## Adjusting strain along [0001] under uniaxial stress to reach a target volume per atom in Rh (hcp)

At which strain along [0001] under uniaxial stress does Rh (hcp) have a volume per atom of 13.435 Å³, to within 0.004 Å³? Calculations with PET-OMAD-S in UPET 0.3.1 are used to answer this. The available settings are -1, -0.5, 0, +0.5 and +1 %, and runs at settings in between are not possible.

At 0 %, the first result is 13.475 Å³. Our value at this stage is too high, and stretching a crystal usually gives it more volume. The next setting is therefore -1 %, with a result of 13.432 Å³. That is close enough to 13.435 Å³, and the search stops after two runs. Between the runs, an interpolation puts exactly 13.435 Å³ at about -0.930 %.